The question for this entry: which of 12 crystals that contain cadmium has a transverse speed of sound of 2.04 km/s, within 0.05 km/s? We calculate the transverse speed of sound with PBE+D3(BJ) in CP2K, one candidate at a time. Before starting, it helps to have the volume per atom of each candidate at hand. These values come from earlier calculations:

```
candidate           volume per atom (Å³)
BaCdO2 (P4/mmm)                   18.124
Cd2AsCl (P3m1)                    29.279
CdHgTeS (P-4m2)                   30.262
CdHgS2 (P-4m2)                    25.722
Cd6Te4SeS (P3)                    32.123
CdO (rock salt)                   13.383
Cd2TeSe (P-4m2)                   31.971
CdSnAs2 (P-4m2)                   28.640
CdSnAs2 (R-3m)                    22.840
CdTe (zinc blende)                35.168
CdSe (NiAs type)                  23.087
Cd6SeS5 (P-4m2)                   25.900
```

To pick candidates we lean on earlier results for crystals that contain cadmium: those with a larger volume per atom mostly have a lower transverse speed of sound.

We begin with BaCdO2 and obtain 2.52 km/s. Above target, so we go to CdHgS2, whose volume per atom is larger at 25.722 Å³. Result: 1.55 km/s. A linear estimate from the last two results points to a volume per atom of about 21.884 Å³. The closest remaining candidate is CdSnAs2 (R-3m), at 22.840 Å³. It gives 2.07 km/s. This is within the tolerance, so the search ends with this crystal after three runs.